### Formation energy across crystals of space group Fdd2 that contain silicon: looking for a match

Using PBE in VASP, I compute the formation energy of one candidate after another among 8 crystals of space group Fdd2 that contain silicon until one is at -0.185 eV/atom to within 0.010 eV/atom.

Here is the volume per atom of each candidate, as known from earlier work:

```
candidate  volume per atom (Å³)
Dy2Ni2Si                   17.9
ZrSiGe                     17.5
TaSiGe                     15.7
Ho2Co2Si                   17.6
SiSe2                      31.6
HfSiGe                     17.0
FePtSi                     14.6
TiSiGe                     15.1
```

Among crystals of space group Fdd2 that contain silicon, a larger volume per atom has mostly gone with a lower formation energy in earlier results, so I let that guide the choice.

I started with SiSe2 and got -0.437 eV/atom. The result is below the target, so I picked Dy2Ni2Si, with a smaller volume per atom of 17.9 Å³. Result: -0.651 eV/atom. The rule of thumb fails for Dy2Ni2Si: the result moved away from the target. There is more to it than the volume per atom. To bring the value up I chose FePtSi, whose volume per atom of 14.6 Å³ is smaller. Its result is -0.179 eV/atom. This is within tolerance, so the search ends here after three runs.